Target: a volume per atom of 9.650 Å³ within 0.030 Å³ for AlCuO2 (R-3m). Variable: biaxial strain in the (0001) plane. Calculations: PBEsol, VASP 6.6.1. Runs can be made only at -1.6, -0.8, 0, +0.8 and +1.6 %.

Run 1 (0 %): 9.927 Å³. The value is too high. Given that stretching a crystal usually gives it more volume, the appropriate next setting is −1.6 %. The run with −1.6 % gives 9.662 Å³. The target is 9.650 Å³, and this result is within the tolerance. Total: two runs.